Which of 16 crystals that contain lanthanum has a density of states near the Fermi level of 0.477 states/eV per atom, to within 0.030 states/eV per atom? The density of states near the Fermi level is calculated with SCAN in VASP, one candidate at a time. It should be borne in mind that the atomic positions and cell shapes come from a prior relaxation with r2SCAN. The known mean atomic masses of the candidates are these.

```
candidate         structure  mean atomic mass (u)
NaLaPb2O6            P4/mmm                    67
LiLaRu2O6            P4/mmm                    44
LaIrSi3                I4mm                    83
LaTiSeO2             P4/mmm                    60
LaNi2As2             I4/mmm                    81
LaYTi2O6             P4/mmm                    42
LaRhAs               I4_1md                   106
LaTiO3     cubic perovskite                    47
LaNi2Si2             I4/mmm                    62
La2Sb                I4/mmm                   133
La3Si2               P4/mbm                    95
LaCd2                P6/mmm                   121
LaAl2FeO6            P4/mmm                    34
LaTiAl2O6            P4/mmm                    34
LaNi2Si                R-3m                    71
LaTiTeO2             P4/mmm                    69
```

We are guided by earlier results for crystals that contain lanthanum: within this group, a higher mean atomic mass mostly goes with a higher density of states near the Fermi level.

The first candidate is La2Sb, whose density of states near the Fermi level comes out at 1.234 states/eV per atom.

That is too high, so we turn to a crystal with a lower mean atomic mass: LaTiSeO2, whose mean atomic mass is 60 u. It gives 0.368 states/eV per atom.

A straight line through the last two results puts the target at a mean atomic mass of about 69 u. Of the candidates left, LaTiTeO2 (69 u) comes nearest, and it gives 0.419 states/eV per atom.

A linear estimate from the last two results points to a mean atomic mass of roughly 79 u. Among those not yet tried, LaNi2As2 lies nearest with 81 u, and we obtain 0.465 states/eV per atom.

This is the crystal that meets the target of 0.477 states/eV per atom, and we stop after four runs.